### Finding the share of Fe replaced by Co that gives Fe (bcc) a chosen lattice parameter a

Which share of Fe replaced by Co gives Fe (bcc) a lattice parameter a of 2.81 Å, within 0.01 Å? Calculations with MACE-MPA-0, carried out in MACE 0.3.16, settle this. Runs can be carried out at 0, 25, 50, 75 and 100 %, and at no other setting.

At 0 %, the first calculation gives 2.88 Å.

The opening run, at an outermost setting, returned a value above the target. All remaining candidates lie on one side of it. The search continues with 50 %, which gives 2.86 Å.

The last change brought the value closer without reaching the target. A further step to 75 % gives 2.84 Å.

The direction was correct, but the step was too short. The search continues at 100 %, which yields 2.81 Å.

The target of 2.81 Å is thus met within the tolerance. The search ends after four runs.